We look for an ionisation energy of 5.107 eV, within 0.030 eV, among 13 films that contain mercury. One crystal is calculated at a time. The method is r2SCAN, and the program is GPAW.

The table below lists the band gap of each candidate. These values come from earlier calculations.

```
candidate          crystal structure    film  band gap (eV)
HgPbS2(11-20)                    R3m   6.1 Å            1.7
CdHg2Te3(11-20)                 P3m1   6.9 Å            1.3
MgHgTeSe(11-20)                  R3m   6.7 Å            1.8
HgS(110)                 zinc blende   4.2 Å            1.5
HgZnTe2(11-20)                   R3m  11.1 Å            1.3
HgP4(010)                     P2_1/c  10.4 Å            0.7
K4HgP2(11-20)                   R-3m   8.4 Å            0.6
Hg2TeSe(11-20)                   R3m   4.6 Å            1.5
Mg4HgTe5(100)                    I-4   5.1 Å            2.3
Mg3HgSe2S2(11-20)               P3m1   4.1 Å            3.0
HgSe(110)                zinc blende  13.0 Å            0.6
HgTe(110)                zinc blende  13.8 Å            0.7
Hg3Te2Se(100)                  I-4m2   9.0 Å            0.8
```

Candidates are chosen with one trend in mind. In earlier results for films that contain mercury, those with a larger band gap mostly show a higher ionisation energy.

The first crystal tried is HgPbS2(11-20), with an ionisation energy of 5.540 eV. The result is above the target. The next candidate should have a smaller band gap. That is CdHg2Te3(11-20), at 1.3 eV, which gives 5.229 eV. The value exceeds the target. The search moves to a smaller band gap. Hg3Te2Se(100) has 0.8 eV and gives 5.237 eV. This goes against the rule of thumb. Hg3Te2Se(100) moved the result away from the target. Factors other than the band gap play a part. Because the last result is too high, the search moves to a crystal with a smaller band gap, namely HgP4(010) (0.7 eV). The result is 5.106 eV. The search is complete after four runs. This crystal meets the target.